To find out which biaxial strain in the (110) plane gives NiSi2 (fluorite) a volume per atom of 12.665 Å³, within 0.010 Å³, we carry out a series of LDA calculations in Quantum ESPRESSO. Calculations are available only at the following settings: -2.4, -1.6, -0.8 and 0 %.

At −2.4 %, the first run gives 12.480 Å³. With the result too low, we can rely on a simple physical fact: stretching a crystal usually gives it more volume. The setting that this suggests next is −1.6 %, and it gives 12.561 Å³. A linear estimate from the last two points puts the target near −0.57 %, so we run at −0.8 %, the closest setting, and obtain 12.660 Å³. Since this agrees with 12.665 Å³ within the tolerance, the search is complete after three runs.

For reference, all of the runs discussed so far are collected in the following table in the order in which they were made.

```
strain (%),volume per atom (Å³)
-2.4,12.480
-1.6,12.561
-0.8,12.660
```